### Search for the biaxial strain in the (10-10) plane at which Zr5CuPb3 (P6_3/mcm) reaches a target density

For Zr5CuPb3 (P6_3/mcm), the biaxial strain in the (10-10) plane is varied until the density comes within 0.010 g/cm³ of 9.565 g/cm³, with each setting calculated in UPET at the PET-MAD-S 1.6 level. Only the settings -1, -0.5, 0, +0.5 and +1 % are available for runs.

Starting at +1 %, the first result is 9.470 g/cm³. The next setting is +0.5 %, since the value so far is too low and stretching a crystal usually lowers its density. The run with +0.5 % returns 9.537 g/cm³.

The value moved toward the target without reaching it. The setting is therefore advanced further, to 0 %, where 9.600 g/cm³ is obtained. The target of 9.565 g/cm³ is bracketed by the results for 0 % and +0.5 %, two adjacent settings, and no further setting can be tried. Since neither result is within the tolerance, the search is ended without a match. The closest result, 9.537 g/cm³, belongs to +0.5 %. Interpolating linearly gives about +0.28 % for the target.

The table below lists each run described above, in the order of execution.

```
strain (%)  density (g/cm³)
1                     9.470
0.5                   9.537
0                     9.600
```